Picking a crystal by its formation energy from crystals that contain gallium

Our task is to find, among 13 crystals that contain gallium, a crystal whose formation energy is -1.565 eV/atom, within 0.090 eV/atom. We use PBEsol in VASP 6.6.1 and calculate one candidate after another. Here is the volume per atom for each candidate, as found in earlier calculations:

```
candidate           volume per atom (Å³)
Sc3GaN4 (P4/mmm)                   10.83
Al4Ga2AsN5 (Cm)                    12.25
Nb3Ga (Cu3Au type)                 16.70
Mn2GaAgSe4 (I-42m)                 24.29
ScGa3O6 (P-3m1)                    10.64
AlGaIn4As3P3 (Cm)                  24.93
Al2Ga3InN6 (P31m)                  11.63
AlGa3Sb2As2 (Amm2)                 25.67
AlGa3As2P2 (P3m1)                  21.44
Ga2Cd3SnO8 (Cm)                    12.72
GaCd2AgS4 (Pmn2_1)                 22.84
V2MnGa2Ni3 (Pn-3m)                 11.66
ScAl2GaO6 (Imm2)                    9.34
```

Earlier results for crystals that contain gallium show that those with a larger volume per atom mostly have a higher formation energy. We use this to guide our choice.

The first candidate is V2MnGa2Ni3, which gives -0.308 eV/atom. To bring the value down, we go to a crystal with a smaller volume per atom: ScAl2GaO6, at 9.34 Å³. This gives -2.865 eV/atom. The linear estimate from the last two results is a volume per atom of about 10.52 Å³. Among those left, ScGa3O6 is nearest at 10.64 Å³, and its result is -2.339 eV/atom. To bring the value up, we go to a crystal with a larger volume per atom: Al2Ga3InN6, at 11.63 Å³. This gives -0.816 eV/atom. With a straight line through the last two results, the target should be at a volume per atom of about 11.14 Å³. Nearest to that among the rest is Sc3GaN4, at 10.83 Å³, which gives -1.571 eV/atom. So this is the crystal we were looking for, and the search stops here after five runs.